Runs with PBE in VASP are used to find the strain along [001] under uniaxial stress at which GeSnO4 (I-4m2) reaches a minimum direct gap of 1.54 eV. A deviation of up to 0.01 eV is accepted. Runs are possible only at -1.2, 0, +1.2 and +2.4 %.

A run at +2.4 % comes first. It gives 1.35 eV. The first run at an extreme setting gave a value that was too low. This leaves settings on one side only. We therefore try 0 %. The result is 1.54 eV. This result meets the target. The search stops after two runs.